### Finding the strain along [111] under uniaxial stress at which CsRbCd2F6 (Fm-3m) attains a target uniaxial stress

At what strain along [111] under uniaxial stress does the uniaxial stress of CsRbCd2F6 (Fm-3m) come to -1.08 GPa, within 0.10 GPa? Calculations with PET-OMat-S in UPET provide the answer. I could run the calculations only at the following settings: -2, -1, +1 and +2 %.

The starting point was -1 %, where the value came out as -0.51 GPa.

The last result was too high, and because more stretching needs more tensile stress, the following run used -2 %. It returned -1.02 GPa.

The result meets the target of -1.08 GPa within the tolerance, which ended the search after two runs.